Here the task was to find, among 11 crystals of space group P-4m2, a crystal with a Sommerfeld coefficient of 2.5 mJ/(K²·mol of atoms) (tolerance 0.1 mJ/(K²·mol of atoms)). We worked through them one by one with PBEsol+DMFT calculations in w2dynamics 1.1.5 on the bands of Quantum ESPRESSO 7.5. We did not relax the structures in these runs. That had been done beforehand with r2SCAN. The DMFT results are for the paramagnetic state at 600 K. From earlier calculations we already had the quasiparticle mass enhancement of each candidate, listed below.

```json
[
  {"candidate": "Pt2WMo5", "mass enhancement": 1.10},
  {"candidate": "Li4AlGaRh2", "mass enhancement": 1.05},
  {"candidate": "TiV3Co8", "mass enhancement": 1.62},
  {"candidate": "TiAl2W5", "mass enhancement": 1.04},
  {"candidate": "V2Zn5Fe", "mass enhancement": 2.40},
  {"candidate": "AlCo2SiGe2", "mass enhancement": 1.18},
  {"candidate": "TiV3Cr8", "mass enhancement": 1.27},
  {"candidate": "TiV3W8", "mass enhancement": 1.35},
  {"candidate": "Al2W5Mo", "mass enhancement": 1.02},
  {"candidate": "NbPt2Mo5", "mass enhancement": 1.13},
  {"candidate": "Ti2CuSb3", "mass enhancement": 1.21}
]
```

The choice was guided by earlier results for crystals of space group P-4m2, where those with a larger quasiparticle mass enhancement mostly also had a larger Sommerfeld coefficient.

We started with TiAl2W5, which gave 1.2 mJ/(K²·mol of atoms). To bring the value up, the next pick had a larger quasiparticle mass enhancement. It was TiV3Cr8, whose quasiparticle mass enhancement was 1.27, and the result was 2.8 mJ/(K²·mol of atoms). We drew a straight line through the last two points, which hit the target at a quasiparticle mass enhancement of about 1.23. The closest remaining candidate was Ti2CuSb3 (1.21), and it came out at 2.5 mJ/(K²·mol of atoms). That matched 2.5 mJ/(K²·mol of atoms), which made this the crystal we had been after.